**Searching crystals of three elements for a crystal with a wanted volume per atom**

This search covers 11 crystals of three elements and targets a volume per atom of 22.0 Å³ within 0.7 Å³. The volume per atom is calculated for each candidate in turn, with PBE in VASP. The mean atomic mass is already known for each candidate and is listed below.

```
candidate,mean atomic mass (u)
TaTlO4 (P4/mmm),74.89
NbRu3C (Pm-3m),81.63
Si2Bi2S (I4/mmm),101.24
CuGeF3 (cubic perovskite),38.63
Hf2SnS2 (P-3m1),107.96
La2NbO5 (I4mm),56.34
NbSnH2 (P4/mmm),53.41
Lu3BeH3 (Pm-3m),76.71
InTlTe (P-6m2),148.93
CdHg3Se4 (I-42m),128.76
Nb3MoTe2 (P-3m1),104.98
```

Since earlier results for crystals of three elements mostly pair a higher mean atomic mass with a larger volume per atom, we choose candidates accordingly.

The first result, for Nb3MoTe2, is 18.8 Å³. Since the value falls short, we try CdHg3Se4, whose mean atomic mass is higher at 128.76 u. It gives 30.6 Å³. A linear estimate from the last two points suggests a mean atomic mass near 111.43 u. Of those left, Hf2SnS2, at 107.96 u, comes closest and yields 21.9 Å³. The search ends here, since this crystal is the one that matches 22.0 Å³.